The task is to find the biaxial strain in the (001) plane at which SrTiO3 (cubic perovskite) has a minimum direct gap of 2.151 eV, within 0.006 eV. Each trial is a PBE calculation in FLEUR MaX-R8.1. All geometries were taken from earlier relaxations with PBEsol. We are restricted to the settings 0, +1, +2 and +3 %, since runs are possible at these and at no others.

A first calculation at 0 % yields 2.236 eV. The opening run, at an extreme setting, gave too high a value. That leaves settings on a single side. Next is +1 %, with a result of 2.190 eV. A linear estimate from the last two runs puts the target at roughly +1.8 %. The nearest setting we can use is +2 %, and there the result is 2.148 eV. This lies within the tolerance, so we are finished after three runs.

The runs described above are listed in the table below, in the order in which they were carried out.

```
strain (%),minimum direct gap (eV)
0,2.236
1,2.190
2,2.148
```